Using VASP and r2SCAN, a series of runs was performed on HfNbO4 (R-3m) to locate the strain along [0001] under uniaxial stress at which its mean nearest-neighbour distance equals 2.1582 Å within 0.0006 Å. The setting may take the values 0, +1.2, +2.4 and +3.6 % and no others.

A first calculation at 0 % gives a value of 2.1632 Å.

With the first run at the outermost setting and its value too high, only settings on the opposite side are left to consider. The next run, at +2.4 %, gives 2.1568 Å.

As 0 % and +2.4 % enclose the target, the search continues at +1.2 %, where the value is 2.1599 Å.

The results for +1.2 % and +2.4 %, which are neighbours among the available settings, lie on opposite sides of 2.1582 Å, and neither is within the tolerance. The closest result is that of +2.4 %, namely 2.1568 Å. Drawing a straight line between the two results, the target is met at about +1.9 %.